### The maximum atomic spin moment of MnGaNi2 (I4/mmm) as a function of pressure

Calculations with PBEsol in FLEUR serve to establish the pressure at which MnGaNi2 (I4/mmm) attains a maximum atomic spin moment of 3.05 μB, within 0.01 μB. The available runs are restricted to the settings 0, 5, 10 and 15 GPa.

The initial run is made at 0 GPa and gives 3.14 μB. Because the initial run was made at the extreme setting and its value was too high, the search could continue in one direction only. At 10 GPa the value is 3.05 μB. With this result the target of 3.05 μB is met within the tolerance, and the search ends.